**In2Ge2O7 (C2/m): biaxial strain in the (001) plane required for a target band gap**

At which biaxial strain in the (001) plane does the band gap of In2Ge2O7 (C2/m) come to 3.85 eV, within 0.02 eV? This is determined with HSE06@PBE in GPAW. Before the calculations, each structure was relaxed with PBEsol. Calculations are available only at -1.5, 0, +1.5 and +3 %.

The calculation at 0 % comes first and gives 3.76 eV. The result is below the target. To find the direction, a second run is made at +3 %, which gives 3.47 eV. A straight line through the last two runs reaches the target at about -0.9 %. The nearest available setting, -1.5 %, gives 3.86 eV. The result matches the target of 3.85 eV within tolerance, and no further runs are needed.